Sought: the biaxial strain in the (0001) plane at which VMoN2 (P-3m1) has a mean nearest-neighbour distance of 2.112 Å, within 0.001 Å. Calculations with CHGNet 0.3.0 in the chgnet package. Runs are possible only at -3, -1.5, 0, +1.5 and +3 %.

At 0 %: 2.103 Å.

The result is too low, and stretching a crystal usually moves its atoms apart. The search therefore continues with +1.5 %, giving 2.106 Å.

A straight line through the last two results points to about +4.5 %. The nearest setting, +3 %, gives 2.112 Å.

The search is complete after three runs, as this result lies within tolerance.